This entry records a search for the strain along [001] under uniaxial stress that brings the band gap of Zn5Se2S3 (Cm) to 1.253 eV, with a tolerance of 0.009 eV. Each run uses LDA in CP2K 2026.2. Structural relaxation was carried out separately, with r2SCAN, before these values were calculated. Results can only be obtained for 0, +1, +2 and +3 %.

The search begins at 0 %, which gives 1.430 eV. A value above the target from the first run, taken at an end of the range, leaves only one direction open. Next in that direction is +2 %, with a result of 1.319 eV. A straight line through the last two runs reaches the target at about +3.2 %. The nearest available setting is +3 %, which gives 1.257 eV. This meets the target within the tolerance, so the search is complete after three runs.